Band gap of TaVO5 (P2_1/m) as a function of biaxial strain in the (001) plane

Calculations with PBE+D3(BJ) in VASP 6.6.1 were used to find the biaxial strain in the (001) plane that brings the band gap of TaVO5 (P2_1/m) to 1.672 eV within 0.005 eV. Calculations are available only at 0, +1.2, +2.4 and +3.6 %.

At 0 %, the first calculation yields 1.779 eV. A value that is too high at the very end of the range leaves only the settings on one side to be tried, and the search accordingly moved to +2.4 %, where the result was 1.691 eV.

The target has not yet been reached in this direction. A run further on, at +3.6 %, gives 1.669 eV. This is within the tolerance, and the search ends after three runs. The setting that would give exactly 1.672 eV, interpolated between the runs, is about +3.44 %.